Among 12 crystals that contain tin, we look for one with a minimum direct gap of 1.078 eV, within 0.200 eV. We calculate candidates one by one with r2SCAN+D3(BJ)-ATM in the unnamed plane-wave code.

The next table collects the volume per atom for each candidate, as found in earlier calculations.

| candidate | structure | volume per atom (Å³) |
|---|---|---|
| TiSn2Se3S3 | P3m1 | 23.58 |
| SnH9C3I | P2_1/m | 13.68 |
| Ba2TiSnO6 | Amm2 | 13.52 |
| Zr3SnS8 | Imm2 | 22.84 |
| Sn3N4 | I-43d | 14.71 |
| ZnAg2SnS4 | I-4 | 22.68 |
| ZrHfSn2S8 | Pm | 23.15 |
| Sr2TiSnO6 | Pmm2 | 12.63 |
| Cs2SnF6 | Fm-3m | 20.97 |
| SiGeSn2O8 | I-4m2 | 10.94 |
| SnSeS | P2/m | 24.95 |
| Sn4Se5S3 | Cm | 25.36 |

Among crystals that contain tin, a larger volume per atom mostly goes with a smaller minimum direct gap, according to earlier results. This guides our next pick.

We begin the search with ZrHfSn2S8 and obtain 1.628 eV. Since the value lies above the target, we move to a larger volume per atom and take SnSeS, at 24.95 Å³. It yields 1.325 eV. The value is too high. Next comes Sn4Se5S3, whose volume per atom of 25.36 Å³ is larger, and it gives 1.241 eV. This is the crystal we are looking for, so the search stops here.